The biaxial strain in the (111) plane at which the strain normal to the plane of C (diamond) reaches −0.232 %, within 0.030 %, is sought here by calculations with MS2 in VASP 6.6.1. The settings considered here are restricted to -2.4, -1.2, +1.2 and +2.4 %.

A first calculation at +1.2 % gives −0.124 %.

It is known that a crystal that is stretched in a plane usually gets thinner across it. With the current value too high, the calculation was therefore repeated at +2.4 %, which yielded −0.241 %.

The target is thus reached within the tolerance, and the search was completed after two runs.